# Finding the strain along [0001] under uniaxial stress that gives Si2GeC (R3m) a chosen transverse strain

Suppose we want the transverse strain of Si2GeC (R3m) to be −0.8 %, within 0.1 %. At which strain along [0001] under uniaxial stress does this happen? We find out through calculations with PBE, run in VASP 6.6.1. Only -3, -1.5, +1.5 and +3 % are available as settings for the runs, and any answer must be chosen from among them.

We begin with a first run at −1.5 %, which gives 0.8 %. Because the current value is too high, we need to push it the other way. Here a basic physical fact helps: a crystal that is stretched in one direction usually shrinks across it. Following it, we choose +1.5 % and obtain −0.8 %. The result lies within the tolerance, which means the search is finished. Reaching −0.8 % took two runs.